The question is which of 11 crystals that contain caesium has a formation energy of −1.2344 eV/atom, within 0.0600 eV/atom. We calculate the formation energy one candidate at a time with PBE in the unnamed code. Earlier calculations give the following volume per atom for each candidate.

```
candidate            volume per atom (Å³)
Cs2YAgF6 (Fm-3m)                     20.7
Cs4NbBiBr9Cl3 (Cm)                   40.7
Cs2HgMoF6 (Fm-3m)                    25.2
Cs4PtRhF12 (P-3m1)                   20.3
CsRbP2H4O8 (Pm)                      14.9
CsYMg8 (C2/m)                        30.1
Cs2SnI3Br3 (Fmm2)                    44.5
Cs2NaPb3I9 (P-3m1)                   52.0
CsInBrF2 (Imm2)                      28.3
CsCuAuCl3 (Ama2)                     32.0
CsKBa4As2Br4 (Imm2)                  40.8
```

For crystals that contain caesium, earlier results point to a trend: the volume per atom and the formation energy mostly rise together. So a larger volume per atom suggests a higher formation energy, and we pick accordingly. Our first run is on Cs2HgMoF6, which gives −2.3696 eV/atom. Below target, so on to Cs4NbBiBr9Cl3, where the volume per atom is larger (40.7 Å³). It gives −1.4641 eV/atom. A straight line through the last two results puts the target at a volume per atom of about 44.6 Å³. Of the crystals left, Cs2SnI3Br3 comes nearest, at 44.5 Å³, and it gives −1.2005 eV/atom. The search is done, since this crystal is the match. Total: three runs.